This entry follows a search through 11 crystals of space group P3m1 that contain nitrogen for an elastic constant C11 of 201 GPa, within 10 GPa. Each candidate is calculated in turn with PET-MAD-S 1.6+D3(BJ), using UPET.

From earlier calculations, the candidates have the following values of formation energy:

```json
[
  {"candidate": "ZnSiN2", "formation energy (eV/atom)": -0.732},
  {"candidate": "AlGa2N3", "formation energy (eV/atom)": -1.043},
  {"candidate": "Al2BP2N", "formation energy (eV/atom)": -0.596},
  {"candidate": "GaInAsN", "formation energy (eV/atom)": -0.168},
  {"candidate": "Al2InP2N", "formation energy (eV/atom)": -0.390},
  {"candidate": "Zn2NCl", "formation energy (eV/atom)": -0.480},
  {"candidate": "ScGaInN3", "formation energy (eV/atom)": -0.832},
  {"candidate": "GaBPN", "formation energy (eV/atom)": -0.551},
  {"candidate": "Al2PN", "formation energy (eV/atom)": -0.858},
  {"candidate": "InBPN", "formation energy (eV/atom)": -0.284},
  {"candidate": "AlBPN", "formation energy (eV/atom)": -0.881}
]
```

Earlier results for crystals of space group P3m1 that contain nitrogen show that those with a higher formation energy mostly have a lower elastic constant C11. This helps decide which candidate to try next. A first calculation for ZnSiN2 gives an elastic constant C11 of 344 GPa. The result is above the target, so the next candidate should have a higher formation energy. Al2InP2N, with -0.390 eV/atom, comes out at 131 GPa. From the last two results, a straight line suggests a formation energy of roughly -0.502 eV/atom. We try Zn2NCl (-0.480 eV/atom), the nearest remaining, and get 159 GPa. Drawing a straight line through the last two points, the target should sit near a formation energy of -0.615 eV/atom. Al2BP2N is nearest among those left, with -0.596 eV/atom, and comes out at 211 GPa. So this is the crystal we were looking for.